Screening crystals that contain germanium for a chosen value of the Debye temperature

The task is to find, among 13 crystals that contain germanium, a crystal whose Debye temperature is 297.7 K to within 10.0 K. Candidates are computed one by one with MACE-MPA-0 in MACE 0.3.16.

The mean atomic mass is already known for every candidate and is listed below.

```
candidate	mean atomic mass (u)
TiZn2GeO6 (R3)	34.73
HfMoGe (I4mm)	115.69
Ni4Si3Ge (P2_1)	48.96
WSiGe (P4mm)	94.85
ZrPtGe2 (P4/nmm)	107.89
Ni2GeP (P-6m2)	55.25
NiPt5SiGe2 (Pm)	134.16
TiNbGe4 (F222)	71.88
MgGePN (P3m1)	35.48
ZrPtGe (half-Heusler)	119.64
Hf5GeN8 (F-43m)	76.94
PdPtIr2Si2Ge2 (Pm)	110.92
NiPdGe2 (P4mm)	77.59
```

For crystals that contain germanium, previous results suggest that the Debye temperature is mostly lower where the mean atomic mass is higher. The choice is guided by this.

For the first candidate, TiNbGe4, the calculation gives 488.2 K. The result lies above the target. We therefore move to NiPt5SiGe2, with a higher mean atomic mass of 134.16 u, and obtain 205.2 K. From a straight line through the last two results, the target should lie at a mean atomic mass of about 113.80 u. Among the remaining crystals, HfMoGe is closest with 115.69 u. Its result is 322.4 K. A linear estimate based on the last two results suggests a mean atomic mass of about 119.58 u. We therefore calculate ZrPtGe, whose mean atomic mass of 119.64 u is the nearest remaining, and find 291.4 K. That matches 297.7 K within the tolerance, so this crystal is the one sought, found after four runs.